# Adjusting the biaxial strain in the (110) plane to reach a set minimum direct gap in Ba2TaInO6 (P4/mmm)

The aim was to find the biaxial strain in the (110) plane for which Ba2TaInO6 (P4/mmm) has a minimum direct gap of 1.863 eV, to a tolerance of 0.009 eV. Calculations were carried out with PBEsol in VASP. Runs are available at -1.5, -1, -0.5 and 0 % and at no other settings.

The first calculation, at 0 %, gave 1.918 eV. An extreme setting was used for the first run, and its value exceeded the target. The remaining candidates therefore all lay to one side of it. Moving to −1 % gave 1.794 eV. A linear estimate based on the last two runs places the target near −0.44 %. We therefore calculated at −0.5 %, the closest available setting, and obtained 1.858 eV. With this value inside the tolerance, the search was concluded.